# SrZrRu6Si4 (P6/mmm): finding the pressure that gives the wanted density

The task: find the pressure at which SrZrRu6Si4 (P6/mmm) has a density of 7.77 g/cm³, within 0.02 g/cm³. We use MACE-MPA-0 in MACE for each run. Keep the available settings in mind. They are 0, 2, 4 and 8 GPa, and nothing in between.

First run: at 2 GPa, we get 7.67 g/cm³.
With the value too low, we look to what we know: pressure raises the density. This points to 8 GPa, which gives 7.94 g/cm³.
Draw a straight line through the last two results. It hits the target near 4.2 GPa. We run at 4 GPa, the closest setting we have, and get 7.77 g/cm³.
The search ends here, after three runs, since this result meets the target within the tolerance.